Determining the share of Ge replaced by Si that yields a target lattice parameter a in BaGe2 (I4_1/amd)

The aim is to determine the share of Ge replaced by Si at which the lattice parameter a of BaGe2 (I4_1/amd) reaches 4.6961 Å to within 0.0070 Å. The question is addressed through calculations with PBEsol in GPAW 26.7.0. Runs were possible at 0, 25, 50 and 100 % only, and the discussion below is confined to these settings.

The search begins at 100 %, where the result is 4.5966 Å.

The value obtained at the extreme setting used first is too low. This leaves only the settings on one side to be examined, beginning with 25 %, for which the calculation gives 4.7007 Å.

The deviation from the target is within the tolerance. The search is accordingly complete after two runs.